Here the task is to find, among 15 crystals that contain lanthanum, a crystal with a maximum zone-centre phonon frequency without LO shift of 356 cm⁻¹, within 20 cm⁻¹. The maximum zone-centre phonon frequency without LO shift is calculated in UPET with PET-OMat-S+D3(BJ), candidate by candidate. The table below lists the mean nearest-neighbour distance of each candidate, taken from calculations made earlier.

| candidate | structure | mean nearest-neighbour distance (Å) |
|---|---|---|
| Cs3La3Si2Cl4 | Cc | 3.04 |
| LaAsO4 | I4_1/amd | 1.84 |
| LaAgSe2 | P2_12_12_1 | 2.75 |
| LaAlTe3 | I-4m2 | 2.84 |
| LaInSe3 | Pnma | 2.76 |
| NaLaMg4As4 | P2/m | 2.72 |
| LaAlSe3 | I-4m2 | 2.63 |
| La2Se2S | P-6m2 | 2.89 |
| LaScSe3 | Pnma | 2.72 |
| NaLaMgMoO6 | F-43m | 2.09 |
| LaClO | P4/nmm | 2.62 |
| LaNbN2Cl2 | R3m | 2.33 |
| LaSc5GaN7 | Cm | 2.15 |
| LaScB2S6 | R-3 | 1.99 |
| RbKLa2S4 | C2/m | 2.98 |

Previous results for crystals that contain lanthanum show mean nearest-neighbour distance and maximum zone-centre phonon frequency without LO shift mostly moving in opposite directions, those with a larger mean nearest-neighbour distance having a lower maximum zone-centre phonon frequency without LO shift. This guides the selection.

1. LaClO is taken first, with a result of 456 cm⁻¹.
2. The result is too high. The next candidate therefore has a larger mean nearest-neighbour distance: LaInSe3, at 2.76 Å, which gives 201 cm⁻¹.
3. A linear estimate from the last two results places the target near a mean nearest-neighbour distance of 2.67 Å. The closest remaining candidate is LaAlSe3, at 2.63 Å, which yields 363 cm⁻¹.

The result agrees with 356 cm⁻¹ within the tolerance, which identifies this crystal as the one sought.